## Tuning the strain normal to the plane of NbCo6W (P-6m2) through the biaxial strain in the (0001) plane

The aim is to find the biaxial strain in the (0001) plane at which the strain normal to the plane of NbCo6W (P-6m2) equals 0.85 % to within 0.20 %. I use PBEsol calculations carried out with VASP. The settings available to me were -2.4, -1.2, +1.2 and +2.4 %, and I have no results in between.

At +1.2 %, the first calculation yields -0.76 %. At this point my result was too low. It is known that a crystal that is stretched in a plane usually gets thinner across it, so the next setting I chose was -2.4 %, and it yielded 1.56 %. Drawing a straight line through the two most recent results, I place the target at about -1.3 %. The calculation at -1.2 %, the closest setting available, yields 0.77 %. The result agrees with 0.85 % within the tolerance, which concluded the search. In total I made three runs.